We determine the strain along [010] under uniaxial stress at which Si3GeSn2 (Imm2) has a volume per atom of 25.78 Å³. The tolerance is 0.01 Å³. Calculations use GFN1-xTB as implemented in tblite 0.8.0. Calculations are available only at -1.5, 0, +1.5 and +3 %.

At 0 %, the first calculation yields 25.60 Å³. The current result is too low. It is known that stretching a crystal usually gives it more volume. This points to +1.5 %, which yields 25.70 Å³. A straight line through the last two runs reaches the target near +2.7 %. The nearest available setting is +3 %. It gives 25.78 Å³. This is within the tolerance, so no further run is needed.